The question was which of 10 crystals that contain oxygen had a Debye temperature of 289.4 K, within 9.0 K. The Debye temperature was calculated for one candidate at a time with MACE-MPA-0 in MACE.

For all candidates, the mean atomic mass was known beforehand:

```
candidate,mean atomic mass (u)
SiGeN2O (P2_1),28.9
NiCu5O8 (R-3m),36.0
Sr2HfPbO6 (Fm-3m),65.7
KTe2O6 (Fd-3m),43.4
ZnCdO2 (P-4m2),52.4
TaPbAsO6 (P312),62.1
Ca6SiCO2 (Fm-3m),31.3
CuAg3SO (R3m),72.5
LuYSi2O7 (C2/m),39.3
Sc6Al2O (Fm-3m),37.7
```

In earlier results for crystals that contain oxygen, those with a higher mean atomic mass tended to have a lower Debye temperature. Candidates were chosen with this in mind.

For the first candidate, Ca6SiCO2, the result was 482.5 K. A candidate with a higher mean atomic mass was needed because the result was too high. ZnCdO2, with 52.4 u, gave 290.9 K. As this crystal met the target of 289.4 K, it was taken as the result of the search.